Search among crystals that contain tantalum for a prescribed band gap

Target: a band gap of 2.3 eV within 0.1 eV, among 9 crystals that contain tantalum. Each candidate was calculated individually with PBEsol using SIESTA. All crystal structures were relaxed beforehand with r2SCAN. Known values of the mean atomic mass for the candidates are as follows.

```
candidate             mean atomic mass (u)
TiTaCN (Pmm2)                         63.7
TaAg3 (Cu3Au type)                   126.1
TaSbO5 (Cmmm)                         54.7
NaTaO3 (R-3c)                         50.4
Sc2TaNbO8 (I-4)                       41.0
Ta2Nb3C5 (C2/m)                       70.1
Na3Ta2NbB2O12 (Amm2)                  36.9
Ta3VO10 (Pm)                          53.8
TaNb2CN2 (I4mm)                       67.8
```

Within crystals that contain tantalum, earlier results link a higher mean atomic mass to a smaller band gap in most cases. The candidates were chosen on this basis. Starting with TaNb2CN2, the band gap comes out as 0.0 eV. The result is too low. The next candidate, Na3Ta2NbB2O12, has a lower mean atomic mass (36.9 u) and gives 2.3 eV. This crystal meets the criterion, and the search stops here.